The search seeks, among 10 crystals of space group C2/m, one with a band gap of 1.741 eV to within 0.070 eV, calculating each candidate in turn with LDA in GPAW 26.7.0. Structures had previously been relaxed with r2SCAN.

The table lists the known mean atomic mass of every candidate.

| candidate | mean atomic mass (u) |
|---|---|
| Si3Pb2 | 99.7 |
| Y2Sc3InN6 | 42.6 |
| Si3Sn2 | 64.3 |
| Al4CuRu | 45.4 |
| Si3Ge2 | 45.9 |
| TiSn3Te2Se2S4 | 78.8 |
| Pt2WSnS8 | 79.1 |
| Si7C | 26.1 |
| YAl2GaN4 | 33.6 |
| Al4GeO8 | 23.7 |

The choice is guided by earlier results for crystals of space group C2/m, in which the band gap is mostly smaller where the mean atomic mass is higher.

Calculation begins with Si3Ge2, whose band gap is 0.471 eV. Since the value is too low, Al4GeO8 follows, with its lower mean atomic mass of 23.7 u. The result is 3.939 eV. A straight line through the last two results puts the target at a mean atomic mass of about 37.8 u. Of those left, YAl2GaN4 comes nearest (33.6 u) and gives 1.729 eV. It is thus the crystal sought, found after three runs.